Which share of Hg replaced by Cd brings the density of HgTe (zinc blende) to 6.4 g/cm³, within 0.1 g/cm³, was established by successive Stillinger-Weber calculations with LAMMPS 22 Jul 2025. Only the settings 0, 25, 50, 75 and 100 % can be examined, as the runs are restricted to these values.

A first run at 100 % produces 5.9 g/cm³. With the first run placed at one end of the range of settings and its result too low, the remaining candidates all lay on one side, and the following run, at 50 %, gave 7.0 g/cm³. A linear estimate based on the two most recent runs places the target near 77 %, so the next calculation is made at 75 %, the closest available setting. It yields 6.4 g/cm³. This is close enough to the target of 6.4 g/cm³, and the search ended after three runs.